The density of crystals of four elements compared with a target value

Sought: a crystal among 11 crystals of four elements whose density is 6.35 g/cm³, within 0.10 g/cm³. The density is obtained with HSE06 in VASP 6.6.1, for one candidate at a time.

Known values of the mean atomic mass for the candidates are given in the following table.

| candidate | mean atomic mass (u) |
|---|---|
| Ca2Mg4Se3S3 (P2/c) | 42.54 |
| In2Cu2TeS3 (C2) | 72.56 |
| AgHgSI (Pmma) | 116.86 |
| Sc2CuAgO4 (P-6m2) | 40.67 |
| InCdAgSe3 (Cc) | 95.34 |
| Mg2AlGa3O8 (R-3m) | 29.48 |
| BaMg2AsP (P3m1) | 58.37 |
| LaAlAu2O4 (C2/m) | 77.98 |
| Al5Ga3P4N4 (P1) | 32.75 |
| Ba2ZrTiO6 (Fm-3m) | 50.97 |
| Mg5HgSe2S4 (P3m1) | 50.69 |

Earlier results for crystals of four elements show that those with a higher mean atomic mass mostly have a higher density. This was used to guide the choice of candidates.

1. The first candidate is Ba2ZrTiO6, and its density comes out as 6.23 g/cm³.
2. Since the value is too low, a candidate with a higher mean atomic mass is chosen. In2Cu2TeS3 (72.56 u) gives 5.10 g/cm³.
3. Contrary to the rule of thumb, In2Cu2TeS3 lies further from the target. The mean atomic mass alone therefore does not decide the result, and the search goes on. With the result too low, InCdAgSe3 is taken next, as its mean atomic mass of 95.34 u is higher. It gives 5.54 g/cm³.
4. The last value lies below the target. Moving to a higher mean atomic mass, AgHgSI (116.86 u) is calculated, and 6.37 g/cm³ is obtained.

The target 6.35 g/cm³ is thereby met, so this crystal was taken as the one looked for.